The aim is to find the pressure at which ZnCd2PbSe4 (P3m1) has a mean nearest-neighbour distance of 2.555 Å to within 0.004 Å, using PET-OMAD-S in UPET 0.3.1. We can carry out calculations at 0, 1.5, 3, 4.5 and 6 GPa, and at no other settings.

The first run, at 6 GPa, gives 2.519 Å. The value so far is too low. Since pressure usually brings the atoms closer together, the next run uses 3 GPa, which gives 2.553 Å. That is within the tolerance of the target, so the search stops here.